# A target band gap among crystals of four elements

Using GPAW with PBE, band gap is calculated candidate by candidate to find which of 14 crystals of four elements reaches 2.3 eV within 0.2 eV. Known values of mean atomic mass for all candidates are given in the following table.

| candidate | mean atomic mass (u) |
|---|---|
| Sr2TiSi2O8 (P4bm) | 31.33 |
| ZnCuPb2O6 (R3) | 63.93 |
| BaTiAl2O6 (P4/mmm) | 33.52 |
| HfPt2SnS8 (C2/m) | 78.65 |
| Li2In3Sn2Pb (Pmmm) | 100.37 |
| YGaIn2N4 (Cm) | 55.54 |
| RbTlSnF6 (P3m1) | 58.06 |
| Ba3Sr3Pb2O2 (P-4m2) | 112.12 |
| Pb2Te2SeS (C2/m) | 130.11 |
| SrMg2SnH8 (P-3m1) | 21.92 |
| KScHg2F8 (Cm) | 53.10 |
| Sc2B2S5O (C2) | 28.78 |
| Sr2ZrHfO6 (I4/m) | 54.09 |
| HfSn2Pb3O9 (Cmmm) | 78.77 |

The choice of candidates relies on a trend from earlier results for crystals of four elements: a higher mean atomic mass mostly goes with a smaller band gap.

Starting with Sr2TiSi2O8 yields 4.0 eV.

Next is ZnCuPb2O6, whose mean atomic mass of 63.93 u is higher. Its result is 0.0 eV.

From a straight line through the two latest points, the target lies near a mean atomic mass of 45.19 u. We calculate KScHg2F8, at 53.10 u, and obtain 2.1 eV.

The result matches the target of 2.3 eV, so this crystal is the one sought.